Here the search runs over crystals, not settings: 14 crystals that contain zirconium, each calculated in turn with PET-OMat-S in UPET 0.3.1, until one has a shear modulus of 137.22 GPa within 5.00 GPa.

Each candidate's formation energy is known from earlier calculations and is shown below.

| candidate | formation energy (eV/atom) |
|---|---|
| Zr3Ti3SiGe2 (P-62m) | -0.773 |
| Zr3HfN4 (P-6m2) | -1.772 |
| ZrNiH2 (Cmmm) | -0.336 |
| Zr2TiNiSi4 (Pm) | -0.620 |
| ZrTaAlC (P-3m1) | -0.612 |
| ZrHf2C2N (C2/m) | -1.319 |
| ZrMo3N4 (C2/m) | -0.616 |
| Zr3N4 (Fd-3m) | -1.604 |
| ZrNb3C2N2 (P3m1) | -0.910 |
| BaLu2Zr (P-6m2) | 0.245 |
| ZrTiCr2N4 (P4/mmm) | -1.059 |
| ZrVMnOs (F-43m) | -0.242 |
| ZrTa3C4 (C2/m) | -0.729 |
| Zr2Ti2Si5Ge3 (C2) | -0.484 |

In earlier results for crystals that contain zirconium, the shear modulus mostly falls as the formation energy rises, so a higher formation energy points to a lower shear modulus. This guides our choice.

Starting with ZrHf2C2N, we get a shear modulus of 171.30 GPa.

Too high. We pick a crystal with a higher formation energy, ZrNb3C2N2 (-0.910 eV/atom), and get 133.73 GPa.

That is close enough to the target of 137.22 GPa, so this crystal is the answer.